**Finding a crystal with a given maximum atomic spin moment among crystals of space group P6_322**

The search covers 9 crystals of space group P6_322, with the goal of a maximum atomic spin moment of 2.8 μB within 0.1 μB. One candidate at a time is calculated with PBEsol, run in VASP.

Earlier calculations provide the volume per atom for every candidate. These values are collected in the following table.

```
candidate  volume per atom (Å³)
Co3N                       9.22
Ni3O                       9.95
Nb3VSe6                   19.37
Fe3N                       9.67
Nb3CrSe6                  19.18
BaFe2Se4                  28.36
Nb3NiSe6                  18.76
Nb3MnSe6                  19.58
BaFe2O4                   15.43
```

Among crystals of space group P6_322, a larger volume per atom has mostly gone together with a larger maximum atomic spin moment in earlier results, and the search uses this as a guide. The first calculation, for Co3N, yields a maximum atomic spin moment of 0.8 μB. The value is below the target. The next candidate therefore has a larger volume per atom: Nb3CrSe6, at 19.18 Å³, gives 2.8 μB. This crystal is therefore the one that was looked for, and the search ends here.